# Selecting among crystals of three elements by their volumes per atom

This search targets a volume per atom of 8.57 Å³ (within 0.70 Å³) among 10 crystals of three elements. I calculate candidates one by one with rSCAN in GPAW. Below, the candidates are listed with their mean atomic mass, which is already known.

```
candidate  structure  mean atomic mass (u)
Ga2CS           P3m1                    46
TaVGe4        Pmc2_1                    87
TaCu3Te4       P-43m                   110
TiMoN2         P-3m1                    43
Al2SbAs        P-4m2                    63
BaCu2S2       I4/mmm                    66
KLiSe         P4/nmm                    42
AlGa3P4         P3m1                    45
B3AsN2          P3m1                    23
GaIn2As3       I-4m2                    87
```

For crystals of three elements, earlier results indicate that the volume per atom is mostly larger where the mean atomic mass is higher. This guides my choice.

I start with Ga2CS, whose volume per atom comes out as 16.27 Å³. Since the value is too high, the next candidate should have a lower mean atomic mass. I take B3AsN2 (23 u), which yields 8.28 Å³. The value agrees with 8.57 Å³ within the tolerance, so this crystal is the answer to the search.